I searched for the thickness of a film with (10-10) faces that gives InAs (wurtzite) an electron affinity of 4.454 eV, accepting a deviation of 0.040 eV. All runs used PBEsol with GPAW. Calculations can only be run at the following settings: 3.7, 7.5, 11.2 and 14.9 Å.

At 3.7 Å, the calculation gives 3.713 eV. Since the starting point was an extreme setting and the result was too low, the search can only move in one direction. The next candidate is 11.2 Å, and it yields 4.310 eV.

The direction was correct but the step too short, so I went on to 14.9 Å, which gave 4.458 eV. With the result inside the tolerance, the search stops at this point.